# Finding a target elastic constant C44 among crystals that contain antimony

Among 9 crystals that contain antimony, which one has an elastic constant C44 of 31.4 GPa, within 0.4 GPa? I find out with LDA calculations in GPAW 26.7.0, one crystal at a time. From earlier calculations I already know the volume per atom of every candidate:

```
candidate              volume per atom (Å³)
AlGaIn2Sb4 (P-42m)                   30.519
Al6SbAs5 (P3m1)                      23.317
In2SbP (P-4m2)                       28.733
TiIrSb (half-Heusler)                18.497
BaMg2Sb2 (P-3m1)                     30.558
InBSb2 (P-4m2)                       24.414
Al3InSb4 (P-4m2)                     29.466
GaInSb2 (P-4m2)                      30.317
AlGaSbAs (P3m1)                      24.996
```

Earlier results for crystals that contain antimony show that those with a larger volume per atom mostly have a lower elastic constant C44. I use this to choose the next candidate.

The first candidate is AlGaIn2Sb4, and its elastic constant C44 comes out as 34.0 GPa.

This is too high, so I take a crystal with a larger volume per atom next: BaMg2Sb2, whose volume per atom is 30.558 Å³. It gives 31.4 GPa.

This is the crystal I was after, which ends the search.